### Finding the biaxial strain in the (001) plane that gives YGaH2O4 (Pm) a target minimum direct gap

The aim of this search is to find the biaxial strain in the (001) plane at which the minimum direct gap of YGaH2O4 (Pm) reaches 5.089 eV, within 0.010 eV. The question is answered with HSEsol calculations in VASP. Before these calculations, the structures were relaxed with a different method, PBE. Runs can be carried out only at -3, -2, -1 and 0 %, so the answer has to be found among these settings.

The search begins at 0 %, where the result is 4.846 eV. The search began at one of the two extreme settings, and the value obtained there was too low. This leaves only the settings on a single side as options, and -1 % was run next. It gave 4.937 eV. By a linear estimate from the two most recent runs, the target lies at about -2.7 %. The calculation at the nearest available setting, -3 %, gives 5.094 eV. The value now agrees with the target of 5.089 eV within the tolerance, and the search is complete after three runs.